Question: which of the 9 crystals of three elements has a quasiparticle mass enhancement of 1.776, within 0.030? I calculate the quasiparticle mass enhancement with PBEsol+DMFT in w2dynamics 1.1.5 on the bands of Quantum ESPRESSO 7.5, one candidate at a time. Structure relaxation was done earlier, with r2SCAN+D3(BJ). The calculations assume a paramagnet at 600 K.

Earlier calculations give the following maximum lasting d-shell moment for the candidates:

| candidate | structure | max. lasting moment of a d shell (μB) |
|---|---|---|
| NbSO | Pm | 0.121 |
| TiPtTe4 | P2/m | 0.281 |
| VWS4 | Cm | 0.279 |
| TaMoS4 | P-3m1 | 0.049 |
| Nb2S3O | Pm | 0.190 |
| V3SnSe8 | P-3m1 | 0.902 |
| VSnSe4 | P2/m | 1.013 |
| TiNbSe | P4/nmm | 0.080 |
| TaNbS4 | Pm | 0.254 |

In earlier results for crystals of three elements, maximum lasting d-shell moments and quasiparticle mass enhancements mostly rise together, a larger maximum lasting d-shell moment with a larger quasiparticle mass enhancement. That guides which candidate I try.

First candidate: NbSO. Its quasiparticle mass enhancement comes out as 1.107. Too low. I switch to a larger maximum lasting d-shell moment, choosing V3SnSe8 at 0.902 μB: 1.760. This crystal meets the target of 1.776, and the search is over.